Out of 9 crystals that contain sodium, we want the one with an effective hole mass of 0.800 mₑ, give or take 0.100 mₑ. Each candidate gets its own PBEsol run in SIESTA 5.4.2. Each candidate has a known band gap from earlier calculations. They are listed below.

| candidate | band gap (eV) |
|---|---|
| Na3Cu5O4 (Cm) | 0.8 |
| Na2PdF6 (Fm-3m) | 1.9 |
| NaLi2P (Heusler) | 1.3 |
| Na2YTe2F (Cmmm) | 0.8 |
| Na2Se3 (Cmc2_1) | 0.5 |
| CsNaS (P4/nmm) | 2.5 |
| NaNbS3 (R3c) | 0.7 |
| Na2WO4 (spinel) | 5.0 |
| NaLi5S3 (Imm2) | 3.5 |

Earlier results on crystals that contain sodium tell us something. Band gaps and effective hole masses mostly rise together there. A larger band gap points to a larger effective hole mass. That guides the search.

1. The first run is Na2WO4, and it gives 4.211 mₑ.
2. That's above the target. We go for a smaller band gap: Na3Cu5O4, with 0.8 eV. Result: 0.975 mₑ.
3. Above target. Next is NaNbS3, whose band gap is smaller, at 0.7 eV. We get 0.795 mₑ.

That is close enough to 0.800 mₑ. We are done after three runs.